This search determines the pressure that brings the volume per atom of AlCuPtRh (F-43m) to 13.59 Å³ (tolerance 0.03 Å³). Each run is a PBEsol calculation in GPAW. Runs are available only at 0, 3, 6 and 9 GPa.

At 0 GPa, the starting point, the result is 13.78 Å³.

The last result is too high. Given that pressure lowers the volume per atom, the search continues with 6 GPa. The result there is 13.41 Å³.

A linear estimate from the last two runs puts the target near 3.1 GPa. The closest setting available is 3 GPa, and it yields 13.59 Å³.

The value falls inside the tolerance, and the search ends here.